# Selecting from crystals that contain bismuth by formation energy

Among 11 crystals that contain bismuth, we look for one whose formation energy equals -2.484 eV/atom to within 0.100 eV/atom. The formation energy is calculated with PBEsol in VASP 6.6.1, one candidate after another. Before starting, we list the mean nearest-neighbour distance of each candidate, which is known from earlier calculations.

```
candidate    structure  mean nearest-neighbour distance (Å)
LiGa3Hg3Bi        P4mm                               2.8818
BiSb3Te4Se2       Imm2                               3.0018
Ba2NbBiO6         I4/m                               2.1732
Al3Ga3Bi2N4         Cm                               2.0849
NaAgBi2O6           R3                               2.1671
BaSrScBiO6          R3                               2.1946
MgAuBi          P4/nmm                               2.8501
BaReBiSb        I4/mmm                               2.9962
Al2InBi3         I-4m2                               2.7814
Ag6BiPS6            R3                               2.3800
AlIn3BiAs3         R3m                               2.6324
```

Among crystals that contain bismuth, a larger mean nearest-neighbour distance has mostly gone together with a higher formation energy in earlier results. We use this trend to decide which candidate to try next.

Our first choice is Ba2NbBiO6, for which we obtain -2.600 eV/atom.

To raise the result, a candidate with a larger mean nearest-neighbour distance is selected: BaSrScBiO6 (2.1946 Å), giving -2.542 eV/atom.

With this result inside the tolerance, we have found the crystal we were looking for.